### Setting strain along [010] under uniaxial stress for a target volume per atom in Rb2Se3 (Cmc2_1)

Which strain along [010] under uniaxial stress gives Rb2Se3 (Cmc2_1) a volume per atom of 31.91 Å³? The tolerance is 0.02 Å³. Runs with PBEsol in GPAW settle this. Only the settings -2.25, -1.5, -0.75 and 0 % are available for runs.

Starting at 0 % gives a value of 31.97 Å³. It is known that stretching a crystal usually gives it more volume. The value reached so far is too high. The next run therefore uses -0.75 %. Its result is 31.87 Å³. The results for -0.75 % and 0 % straddle 31.91 Å³. The two settings are neighbours, so no setting lies between them. Neither result is close enough. The closest setting is -0.75 %, with a value of 31.87 Å³. The target would be reached at about -0.45 % on a straight line.